Task: find which of 11 crystals of space group C2 has a volume per atom of 13.2 Å³, within 0.5 Å³. The volume per atom is calculated for one candidate at a time, with MACE-MPA-0 in MACE 0.3.16.

The mean atomic mass of each candidate is already known:

```
candidate     mean atomic mass (u)
SiGe7Sn2C10                  44.70
ZrNbSi2Ge2                   64.26
Pd5PtC2                      93.90
CsRbTl2Bi4O8                 99.44
YAl4GaN6                     29.22
ZrSi2GeO8                    29.00
HfCdSi2O7                    41.73
Au5Sn                       183.93
TiNbSi2Ge2                   57.03
Si2Ge5Sn2Pb                  86.39
HfNbSi2Ge2                   78.80
```

Guide for the choice: among crystals of space group C2, a higher mean atomic mass has mostly come with a larger volume per atom in earlier results.

We start with HfNbSi2Ge2. Result: 16.2 Å³. The result is above target. We move to a lower mean atomic mass and pick TiNbSi2Ge2 (57.03 u). Result: 15.3 Å³. Too high. We choose HfCdSi2O7, with a lower mean atomic mass of 41.73 u. It gives 12.6 Å³. A linear estimate puts the target at about 45.13 u in mean atomic mass. The nearest candidate left is SiGe7Sn2C10, with 44.70 u. Result: 12.9 Å³. This is the crystal in question, and the search is done.